### Matching a target mean nearest-neighbour distance within crystals that contain strontium

10 crystals that contain strontium are candidates. Target mean nearest-neighbour distance: 2.337 Å, within 0.040 Å. Each is calculated in turn with PBE+D3(BJ) in CP2K. Known mean atomic mass of the candidates:

| candidate | structure | mean atomic mass (u) |
|---|---|---|
| SrTe | rock salt | 107.6 |
| Sr2SnBiP2 | P4mm | 94.1 |
| SrInSn | Pnma | 107.0 |
| SrCa2F6 | Immm | 31.3 |
| SrPbAsI | Pmm2 | 124.2 |
| SrAl2B2S7 | R32 | 32.3 |
| SrCd3O4 | Pm-3m | 61.1 |
| SrCuSnO4 | I4mm | 47.7 |
| SrGaSnH | P3m1 | 69.3 |
| SrCaH4 | Pmn2_1 | 22.0 |

Among crystals that contain strontium, a higher mean atomic mass has mostly gone with a larger mean nearest-neighbour distance in earlier results. The choice follows this.

Start with SrTe. Its mean nearest-neighbour distance is 3.305 Å. The result is too high, so SrCa2F6 follows, its mean atomic mass lower at 31.3 u. Result 2.392 Å. Linear estimate from the last two results: mean atomic mass about 26.7 u. Closest remaining is SrCaH4, at 22.0 u, giving 2.345 Å. That meets the target. The search ends with this crystal after three runs.